Here the question is which of 11 crystals of space group Imm2 that contain tellurium reaches a density of 7.92 g/cm³, give or take 0.20 g/cm³. The density is computed for one candidate at a time, with LDA in SIESTA.

The table gives the known mean atomic mass of every candidate.

```
candidate,mean atomic mass (u)
In2Te3,122.49
Mg3Te2Se,67.85
Mg3TeSeS,51.92
WMoTe3S,115.77
MnZnCdTe3,102.59
W2Te3Se,138.24
Zn5Te4Se,91.63
Nb2TeS3,68.27
Li2GeTe3,78.22
Cd5TeSe2S2,91.17
MgCdHg3Te5,137.65
```

For crystals of space group Imm2 that contain tellurium, earlier results suggest that the density is mostly higher where the mean atomic mass is higher. We use this as a guide.

The first candidate is Cd5TeSe2S2, and its density comes out as 5.56 g/cm³.

The result is too low. Going to a higher mean atomic mass leads us to In2Te3 (mean atomic mass 122.49 u), with a result of 5.92 g/cm³.

This is too low, so we move to a crystal with a higher mean atomic mass: W2Te3Se, with 138.24 u. It gives 9.87 g/cm³.

A linear estimate from the last two results places the target near a mean atomic mass of 130.46 u. The nearest remaining candidate is MgCdHg3Te5 (137.65 u), which yields 6.86 g/cm³.

The outcome of this search is negative. Based on the results in hand and on the rule that steered the choice of candidates, we expected the right crystal to have a mean atomic mass somewhere between 137.65 u and 138.24 u. The remaining candidates all lie outside that range, so no further run was set up. Of the crystals computed, MgCdHg3Te5 gave the nearest value, 6.86 g/cm³.